Which of 12 films with (100) faces has an ionisation energy of 4.89 eV within 0.20 eV? Candidates are calculated one at a time with HSE06@PBE in GPAW 26.7.0. The geometries used here come from an earlier relaxation with PBEsol. For each candidate, band gap is already available from earlier calculations:

```
candidate         crystal structure                     film  band gap (eV)
CdSO4(100)                   Pmn2_1                    6.5 Å          4.866
Al5AsP4(100)                    I-4                   13.1 Å          1.025
Al2BSbAs2(100)                 Imm2                    7.8 Å          1.379
Si3Ge(100)                   Pmn2_1          7.8 Å, H-capped          1.836
Zn2CdTe3(100)                 I-4m2                    6.6 Å          2.170
Ta3P3Se2O13(100)                  –  10 Å, Se at the surface          2.042
Sr2ZrHfO6(100)                 I4/m                    5.7 Å          5.094
AlGa2As2P(100)                I-4m2                    5.9 Å          0.853
GaPO4(100)                      I-4                    9.9 Å          5.142
LiInO2(100)                I4_1/amd                    4.3 Å          3.196
Al3BiAs2(100)                 I-4m2                   10.4 Å          0.650
Cd2HgSe2S(100)                 Imm2                    8.5 Å          1.888
```

Within films with (100) faces, earlier results link a larger band gap to a higher ionisation energy in most cases. The selection relies on this.

1. Cd2HgSe2S(100) is calculated first. Its ionisation energy is 6.21 eV.
2. Since the value exceeds the target, Al3BiAs2(100) is chosen next for its smaller band gap of 0.650 eV. Result: 4.85 eV.

This is the crystal sought, and the search ends.